Which of 15 crystals of space group P-3m1 has a minimum direct gap of 3.99 eV, within 0.10 eV? We calculate minimum direct gap for one candidate at a time, at the revTPSS level with VASP.

As a starting point, the table below gives the mean nearest-neighbour distance of each candidate from earlier calculations.

| candidate | mean nearest-neighbour distance (Å) |
|---|---|
| SrZn2As2 | 2.6544 |
| Sc2InN3 | 2.2676 |
| La2O3 | 2.4368 |
| As2O3 | 2.1148 |
| Bi2O3 | 2.3811 |
| SrZn2P2 | 2.5727 |
| Mg3As2 | 2.6733 |
| Sc2GaN3 | 2.2009 |
| LaScAl2O6 | 1.9380 |
| Mg3SO2 | 2.2542 |
| CaZn2As2 | 2.6068 |
| Mg2ZnO3 | 2.1111 |
| LaAl2BiO6 | 1.9678 |
| LaYAl2O6 | 1.9509 |
| Sc2AlN3 | 2.1703 |

For crystals of space group P-3m1, earlier results show that a larger mean nearest-neighbour distance mostly goes with a smaller minimum direct gap. This trend guides the choice of the next candidate.

The first candidate, SrZn2As2, gives a minimum direct gap of 0.47 eV. Next is LaScAl2O6, whose mean nearest-neighbour distance of 1.9380 Å is smaller. Its result is 3.93 eV. The result matches the target of 3.99 eV, so this crystal is the one sought.